Among 12 crystals that contain gallium, we look for one with a longitudinal speed of sound of 5.679 km/s, within 0.100 km/s. The longitudinal speed of sound is calculated with PET-OMat-S using UPET 0.3.1, for one candidate after another. The following table lists the candidates together with their mean atomic mass, which is already known.

```
candidate            mean atomic mass (u)
Ga4Ni3 (C2/m)                       65.00
AlGaIn10N12 (I-42m)                 58.87
Ga2In2SbP3 (Amm2)                   72.97
GaIn2N3 (P3m1)                      56.90
Lu2Ga8Cu (P4/mmm)                   88.30
Ga3In4Sb4As3 (Cm)                   98.59
Al2Ga2AsP3 (Amm2)                   45.16
Ga3As2N (P3m1)                      62.17
NaLiGa2Se4 (C222_1)                 60.66
LaGa5Ir (P4/mmm)                    97.11
Ga2NiSe4 (I-42m)                    73.43
Ga2InAs2P (I-4m2)                   72.51
```

For crystals that contain gallium, a higher mean atomic mass has mostly gone together with a lower longitudinal speed of sound in earlier results. We use this to decide which candidate to try.

The search starts with Ga2NiSe4, which gives 3.185 km/s. As the value falls short of the target, a crystal with a lower mean atomic mass is chosen next. This is Al2Ga2AsP3, at 45.16 u, and the result is 6.230 km/s. This is too high, so a crystal with a higher mean atomic mass comes next: GaIn2N3, with 56.90 u. It gives 5.766 km/s. So the answer is GaIn2N3, with a value of 5.766 km/s. The search needed three runs.